We search 10 crystals that contain oxygen for one with a density of 9.75 g/cm³. A deviation of up to 0.20 g/cm³ is accepted. Each candidate is calculated in turn with LDA in VASP 6.6.1. We know the mean atomic mass of each candidate in advance. The table shows these values.

```
candidate,structure,mean atomic mass (u)
LaO2,I4/mmm,56.97
HfSnPb2O6,P4/mmm,80.76
Al2Ge2O5,P-3m1,31.02
Li2CuO2,Imm2,21.88
LiGaO2,P4/mmm,27.17
HfGeO4,P2_1/m,52.52
Al3InO6,R3,29.18
BaCaZr2O6,Amm2,45.59
SrHfAl2O6,R32,41.61
TaSbO5,Pm,54.67
```

We use a rule from earlier results for crystals that contain oxygen. In these crystals, the density mostly rises with the mean atomic mass. So a higher mean atomic mass points to a higher density.

The first candidate is BaCaZr2O6. Its density comes out at 5.39 g/cm³. The value is too low. We therefore choose a crystal with a higher mean atomic mass. That crystal is HfSnPb2O6, with 80.76 u. It gives 10.02 g/cm³. This result is too high. A crystal with a lower mean atomic mass is tried next. That is LaO2, with a mean atomic mass of 56.97 u. It gives 7.34 g/cm³. The search ends here without a match. The results so far, together with the rule that guided the search, place the wanted mean atomic mass between 56.97 u and 80.76 u. None of the untried candidates has a mean atomic mass in that range. The closest result was that of HfSnPb2O6, at 10.02 g/cm³.